**Matching a required maximum gap near the Fermi level within a set of point defects in crystals that contain silicon**

This search looked for a crystal among 12 point defects in crystals that contain silicon whose maximum gap near the Fermi level was 2.9 eV to within 0.2 eV. Each candidate was calculated separately with HSE06 in the unnamed code.

The following values of distance to the site's neighbours, one per candidate, came from earlier calculations.

| candidate | crystal structure | defect | mean distance to neighbours (Å) |
|---|---|---|---|
| BaCuSi2P3 | P2_1/m | Al-doped, cell of 28 atoms | 2.3933 |
| CuAgHgSiSe4 | I-4 | Bi-doped, cell of 32 atoms | 2.8485 |
| Si2N2O | Cmc2_1 | 12.5% Ru | 1.8993 |
| Ca3SiO | Imma | 25% S | 2.6459 |
| MgSiN2 | Pna2_1 | Ge-doped, cell of 32 atoms | 2.2215 |
| ZnSiN2 | Pna2_1 | Sn-doped, cell of 32 atoms | 2.0061 |
| Ni2SiO4 | spinel | Cu-doped, cell of 28 atoms | 2.0812 |
| SiN2 | Pa-3 | Rh-doped, cell of 48 atoms | 1.9824 |
| Sr3SiO | Imma | Sn-doped, cell of 40 atoms | 3.6150 |
| ZnSiO3 | R-3 | 12.5% Sn | 2.0213 |
| CdSiP2 | I-42d | Se-doped, cell of 40 atoms | 2.6631 |
| ZnCu2SiSe4 | Pmn2_1 | 25% Cd | 2.6451 |

The choice was guided by earlier results for point defects in crystals that contain silicon: in most of them, a larger distance to the site's neighbours came with a smaller maximum gap near the Fermi level.

1. The search began with ZnSiO3 with 12.5% Sn, whose maximum gap near the Fermi level came out as 5.3 eV.
2. To bring the value down toward the target, Bi-doped CuAgHgSiSe4 was taken next for its larger distance to the site's neighbours of 2.8485 Å. The result was 0.4 eV.
3. A straight line through the last two results gave about 2.4265 Å for the distance to the site's neighbours at the target. The candidate left closest to this was Al-doped BaCuSi2P3, at 2.3933 Å, and it gave 0.8 eV.
4. The value was too low. The search moved to a smaller distance to the site's neighbours with Cu-doped Ni2SiO4 (2.0812 Å), which gave 2.8 eV.

This crystal met the tolerance, and the search ended with it. In total, four runs were made.